Selecting from crystals that contain gallium a crystal of given band gap

Among 12 crystals that contain gallium, we seek one whose band gap is 1.23 eV within 0.10 eV, calculating candidates one by one with PBE in ABINIT.

Each candidate's mean atomic mass is known from the outset and appears in the table that follows.

```
candidate,mean atomic mass (u)
GaIn3As4 (P-43m),89.2
Y3Sc4GaN8 (Pm),39.3
Al2GaInN4 (Pmm2),36.8
Al2GaN3 (P3m1),27.6
Ga5As4P (I-4),67.9
GaAs (wurtzite),72.3
Al4GaSbP4 (Cm),42.3
Ga2SbP (R3m),73.0
Al3Ga2SbAs2P2 (Cm),55.4
Al3GaO6 (Pm),24.7
GaAlN2 (Pmn2_1),31.2
GaBP2 (I2_12_12_1),35.6
```

Among crystals that contain gallium, a higher mean atomic mass has generally gone together with a smaller band gap in earlier results. The search makes use of this.

Starting with Al2GaN3, one obtains a band gap of 2.82 eV.

To lower the result, a candidate with a higher mean atomic mass is needed, and Al3Ga2SbAs2P2 (55.4 u) is calculated next, giving 0.79 eV.

Joining the last two results by a straight line suggests a mean atomic mass near 49.4 u. Among those left, Al4GaSbP4 (42.3 u) is the nearest and gives 0.70 eV.

The calculation for Al4GaSbP4 runs counter to the rule of thumb and takes the result further from the target. Clearly, the mean atomic mass is not the whole story, and the search continues. The next candidate, GaAlN2, has a lower mean atomic mass, namely 31.2 u, since the last result was too low. Its value is 2.76 eV.

The two most recent results, taken as lying on a straight line, indicate a mean atomic mass of approximately 39.4 u. Y3Sc4GaN8, with 39.3 u, is closest to this and yields 0.39 eV.

A straight line through the last two results puts the target at a mean atomic mass of about 36.4 u. Of the remaining candidates, Al2GaInN4 comes nearest (36.8 u), and it gives 1.21 eV.

This crystal therefore meets the requirement, and the search is complete.